We want to find the biaxial strain in the (001) plane at which Ge7C (P-43m) has a volume per atom of 20.2 Å³, to within 0.1 Å³. The calculations use PBEsol in GPAW. Calculations can be done at -1.5, 0, +1.5 and +3 % and at no other settings.

Our first calculation is at 0 %, and it gives 19.8 Å³. The current value is too low. From physics, stretching a crystal usually gives it more volume, so the search moves on to +1.5 %. The result is 20.2 Å³. That meets the target, so we stop after two runs.